Search among 10 point defects in crystals that contain aluminium for a substitution energy of 1.35 eV (tolerance 0.20 eV). Each candidate run separately, PBEsol in VASP 6.6.1.

From earlier calculations, change in volume per atom is already available for each candidate:

\begin{tabular}{lrrr}
\hline
candidate & crystal structure & defect & change in volume (\%) \\
\hline
Sc5AlN6 & P2/m & O-doped, cell of 24 atoms & -0.344 \\
Al2Ga3InN6 & P-4m2 & Zn-doped, cell of 48 atoms & -1.150 \\
TiAl6Mo & C2/m & Sn-doped, cell of 24 atoms & 1.960 \\
AlGaO3 & C2/m & Cd-doped, cell of 30 atoms & 4.251 \\
GaAlP2 & R3m & Te-doped, cell of 28 atoms & 2.339 \\
NbAlNi2 & Heusler & Zr-doped, cell of 32 atoms & 0.842 \\
Al3GaSb3As & R3m & Pb-doped, cell of 32 atoms & 2.376 \\
LaAl2BiO6 & R32 & Zr-doped, cell of 40 atoms & -0.693 \\
GaAlSb2 & Pm & Si-doped, cell of 24 atoms & 0.553 \\
MgAl2 & I4\_1/amd & Si-doped, +1.5\% biaxial strain in the (001) plane, cell of 24 atoms & -0.480 \\
\hline
\end{tabular}

For point defects in crystals that contain aluminium, earlier results give a trend: where the change in volume per atom is larger, the substitution energy is mostly higher. The choice of candidates follows this.

The first candidate, Zr-doped NbAlNi2, gives -0.72 eV.

Below target, so larger change in volume per atom next: Sn-doped TiAl6Mo, change in volume per atom 1.960 %, gives 0.98 eV.

A line through the last two points gives change in volume per atom near 2.203 %. Te-doped GaAlP2, at 2.339 %, is nearest. Result 1.35 eV.

That meets the target of 1.35 eV, so this crystal is the one looked for. Stopped after three runs.